This search runs through 10 crystals of three elements one by one. It stops at an effective hole mass of 0.454 mₑ, within 0.050 mₑ. All calculations use LAK in VASP 6.6.1. The table lists the band gap for each candidate. The values come from earlier calculations.

```
candidate  structure  band gap (eV)
Al2SbAs          R3m          1.012
CsMgBr3     P6_3/mmc          5.086
In4As3P           Cm          0.499
GaInP2         P-4m2          1.635
Zn2TeSe        P-4m2          1.687
In2BP3         I-4m2          0.864
CsSnBr3         Pnma          2.894
LiAlSe2          R3m          1.501
Sr2TiO4       I4/mmm          2.569
KBeSb       P6_3/mmc          1.227
```

The choice is guided by earlier results for crystals of three elements. There, a larger band gap usually means a larger effective hole mass.

Al2SbAs is calculated first. It gives 0.227 mₑ.

The result is too low. Next is LiAlSe2, with a larger band gap (1.501 eV). It gives 0.804 mₑ.

A straight line through the last two results points to a band gap of roughly 1.204 eV. Among those left, KBeSb is nearest with 1.227 eV. Its result is 0.290 mₑ.

The search is complete, with three runs made in total. It did not find the wanted crystal. Its band gap should be between 1.227 eV and 1.501 eV, judging by the results and the search rule. The untried candidates all lie outside that range. KBeSb's result of 0.290 mₑ was the closest.